**Which value of the strain along [100] under uniaxial stress gives Fe2CoNi3Pt2 (Pmmm) the wanted mean nearest-neighbour distance**

Using PBEsol in VASP, we searched for the strain along [100] under uniaxial stress at which Fe2CoNi3Pt2 (Pmmm) has a mean nearest-neighbour distance of 2.5382 Å, within 0.0008 Å. Only -2.25, -1.5, -0.75 and 0 % are available as settings for the runs.

A first calculation at 0 % yields 2.5491 Å. The current result is too high. Because stretching a crystal usually moves its atoms apart, the search moved to -1.5 %, which gave 2.5378 Å. This is within the tolerance, and the search ends. By interpolation, the value would be exactly 2.5382 Å at about -1.447 %.